Which of 9 crystals that contain manganese has a transverse speed of sound of 3.29 km/s, within 0.05 km/s? Candidates are calculated one by one, using MACE-MPA-0 in MACE 0.3.16.

The table below lists the volume per atom of every candidate, as obtained in earlier calculations.

```
candidate    structure  volume per atom (Å³)
V2MnCdO7            C2                14.223
Mn5Fe3          I4/mmm                10.781
MnGeO3             R3c                10.581
Mn2Si5          P4/mmm                13.604
MnSnO3             R3c                12.409
Mn3CoIr2Ge6       Cmmm                15.570
Mn6TeSe5           R32                20.694
Ta2VMn            P2/m                15.341
NbMnN            I-4m2                12.441
```

In crystals that contain manganese, earlier calculations show the transverse speed of sound tending to be lower when the volume per atom is larger. Candidates are chosen with this in mind.

Starting with Mn6TeSe5, the transverse speed of sound comes out at 2.09 km/s. This is below the target, so a crystal with a smaller volume per atom was chosen next: Mn3CoIr2Ge6, whose volume per atom is 15.570 Å³. It gives 2.79 km/s. The last two results, joined by a straight line, point to a volume per atom of about 11.910 Å³. MnSnO3, with 12.409 Å³, is the closest remaining candidate and gives 3.36 km/s. The straight line through the two latest results meets the target at a volume per atom of about 12.797 Å³. Among the remaining crystals NbMnN, with 12.441 Å³, is closest, and its result is 3.30 km/s. That identifies the crystal sought. The search is complete after four runs.